The question is which pressure brings the density of Si3Sn (P3m1) to 3.63 g/cm³, within 0.01 g/cm³. Each run uses PET-OMat-S in UPET. The search is limited to runs at 0, 1.5, 3 and 6 GPa.

The search starts at 0 GPa and gets 3.55 g/cm³.
It is known that pressure raises the density. With the current value too low, the next setting is 1.5 GPa, giving 3.63 g/cm³.
That meets the target of 3.63 g/cm³ within tolerance. The search stops here, after two runs.